**Screening crystals that contain sulfur by mean nearest-neighbour distance**

Among 14 crystals that contain sulfur, we seek one whose mean nearest-neighbour distance is 2.9531 Å, to within 0.0400 Å. Runs in VASP with r2SCAN give the mean nearest-neighbour distance candidate by candidate.

Already known for each candidate is the mean atomic mass, listed here:

```
candidate	mean atomic mass (u)
TiHS2 (Cmcm)	28.2
Zn3HgSe2S2 (Pmm2)	77.3
ScAuS2 (R-3m)	76.5
Pb10SeS9 (C2/m)	122.0
SnPb3S4 (Cmmm)	108.6
Zr2HfPb3S9 (Cmmm)	84.7
NbCu3S4 (P-43m)	51.5
Cd5HgTe3S3 (P3m1)	103.5
ZrS2 (I4_1/amd)	51.8
Ba2MgSO6 (Fm-3m)	42.7
Mg5HgS6 (P3m1)	42.9
NaCu4Se2S2 (P3m1)	55.5
Be3Pb3Se4S2 (P4mm)	85.7
KNbS2 (P6_3/mmc)	49.0
```

In crystals that contain sulfur, a higher mean atomic mass usually comes with a larger mean nearest-neighbour distance, according to earlier results. The search relies on this.

1. The candidate NaCu4Se2S2 goes first and gives 2.3613 Å.
2. That is too low, so the next candidate has a higher mean atomic mass: SnPb3S4, at 108.6 u. It gives 2.9522 Å.

This is the crystal sought. The search takes two runs in all.